This search looks for a minimum direct gap of 1.76 eV, within 0.10 eV, among 11 crystals of three elements, calculating one candidate at a time with r2SCAN+SOC in the unnamed plane-wave code.

Known mean atomic masses of the candidates:

\begin{tabular}{lrr}
\hline
candidate & structure & mean atomic mass (u) \\
\hline
Zn2TeSe & R3m & 84.3 \\
BaAgP & P6\_3/mmc & 92.1 \\
YInF6 & P4/mmm & 39.7 \\
MgTiO3 & R-3 & 24.0 \\
CaMoO4 & I4\_1/a & 33.3 \\
TlAgS & Pnma & 114.8 \\
Cd2SnO4 & Pbam & 58.2 \\
KBiO2 & R-3m & 70.0 \\
InAgSe2 & I-42d & 95.2 \\
LaTaO4 & Pbca & 64.0 \\
GaAlN2 & P4/mmm & 31.2 \\
\hline
\end{tabular}

For crystals of three elements, earlier results show mean atomic mass and minimum direct gap mostly moving in opposite directions. A higher mean atomic mass therefore points to a smaller minimum direct gap.

1. The first candidate is CaMoO4, with a minimum direct gap of 3.80 eV.
2. This is too high, so the next candidate has a higher mean atomic mass: KBiO2, at 70.0 u. It gives 1.73 eV.

This is the crystal the search was looking for.